## Determination of the share of Se replaced by S at which HfPtSe4 (single layer) attains a target mean nearest-neighbour distance

The share of Se replaced by S at which the mean nearest-neighbour distance of HfPtSe4 (single layer) reaches 2.4796 Å, within 0.0060 Å, was sought by calculations at the PBEsol level with GPAW 26.7.0. Runs are available at 0, 12.5, 62.5, 87.5 and 100 % only.

The first run, at 87.5 %, gave 2.4488 Å. The first value lies below the target. To establish which way to proceed, a second run was carried out at 100 %. The result was 2.4339 Å. Drawing a straight line through the last two points yields about 62 % for the target. The next run was therefore performed at 62.5 %, giving 2.4772 Å. The tolerance is met, and the search is concluded with three runs in total.